A screen of titanium vacancies in crystals that contain silicon for a chosen defect formation energy

To find a crystal with a defect formation energy of 3.12 eV (tolerance 0.09 eV) among 11 titanium vacancies in crystals that contain silicon, we calculated candidates individually with PET-OMat-S in UPET 0.3.1. As a starting point, the following table gives the outward shift of the neighbours of each candidate from earlier calculations.

| candidate | crystal structure | defect | mean outward shift of neighbours (Å) |
|---|---|---|---|
| TiIrSi2 | Pmc2_1 | Ti vacancy, cell of 31 atoms | -0.11 |
| ZrTiSiGe | Pm | Ti vacancy (site 4 of 4), cell of 31 atoms | -0.06 |
| TiNiSi2 | P4/mmm | Ti vacancy, cell of 31 atoms | -0.13 |
| TiNbSi4 | Amm2 | Ti vacancy, cell of 29 atoms | -0.09 |
| ZrTi3Si3Ge | Pm | Ti vacancy (site 1 of 3), cell of 31 atoms | -0.06 |
| Hf3Ti4TaSi8 | Pm | Ti vacancy (site 3 of 4), cell of 31 atoms | -0.03 |
| Ti3SiC2 | P6_3/mmc | Ti vacancy (6-fold site), cell of 47 atoms | 0.07 |
| HfTiSi2 | Pmc2_1 | Ti vacancy, cell of 31 atoms | -0.04 |
| HfTi7Si8 | Pm | Ti vacancy (site 1 of 7), cell of 31 atoms | -0.07 |
| TiVSi4 | P2/c | Ti vacancy, cell of 23 atoms | -0.05 |
| Ti4Pt4SiGe3 | Amm2 | Ti vacancy (site 1 of 3), cell of 23 atoms | 0.01 |

The choice of the next candidate was based on earlier results for titanium vacancies in crystals that contain silicon, in which a larger outward shift of the neighbours mostly accompanies a higher defect formation energy. With the Ti vacancy in Ti4Pt4SiGe3 as the first candidate, the defect formation energy is 3.80 eV. Next, the Ti vacancy in HfTiSi2 was chosen for its smaller outward shift of the neighbours of -0.04 Å, since the previous value was too high. It yields 3.22 eV. From the last two results, a straight line meets the target at an outward shift of the neighbours of roughly -0.05 Å. Among those left, the Ti vacancy in TiVSi4 is nearest with -0.05 Å, and its result is 3.68 eV. Moving away from the target, the result of the Ti vacancy in TiVSi4 shows that the outward shift of the neighbours is not the only relevant factor. We continued with further candidates. With the value above the target, we turned to the Ti vacancy in HfTi7Si8, whose outward shift of the neighbours is smaller at -0.07 Å, giving 3.12 eV. This crystal is therefore the one sought, and the search ended after four runs.